Searching among crystals of space group Imma for a chosen density

Suppose we need a crystal with a density of 7.5 g/cm³, within 0.1 g/cm³, and we have 12 crystals of space group Imma to choose from. The density is calculated with r2SCAN in the unnamed code, one candidate at a time.

The following table lists the candidates together with their mean atomic mass, which is already known.

```
candidate  mean atomic mass (u)
MgAlGaO4                     26
Zn2SnO4                      45
LiWSbO6                      45
LiWBiO6                      55
TiCoCu                       57
ZnCdSb2O7                    48
LiWAsO6                      40
LiPTeO6                      29
BaTi2SnO7                    42
InRuPb                      141
GaInCdO4                     52
BaHfSn2O7                    60
```

Earlier results for crystals of space group Imma show that those with a higher mean atomic mass mostly have a higher density as well, and we can use this to guide our choice. For GaInCdO4, the first candidate, the result is 6.8 g/cm³. The result is too low. Following our rule, we turn to BaHfSn2O7, which has a higher mean atomic mass of 60 u, and obtain 7.5 g/cm³. So this is the crystal we were looking for, with a result close enough to 7.5 g/cm³. The search took two runs.